Calculations with GFN1-xTB in tblite were used to determine at which strain along [010] under uniaxial stress the uniaxial stress of In5AsP4 (Imm2) came to 2.00 GPa, within 0.20 GPa. Only the settings -3, -1.5, +1.5 and +3 % were available for the runs.

A first run was made at −3 % and gave −2.04 GPa. The result up to this point had been too low. As more stretching needs more tensile stress, −1.5 % lay on the side that should correct this, and it gave −1.01 GPa. A linear estimate from the last two runs put the target at about +2.9 %, so the next run was made at the nearest available setting, +3 %. It gave 1.94 GPa. The search was therefore finished, having reached 2.00 GPa within the tolerance.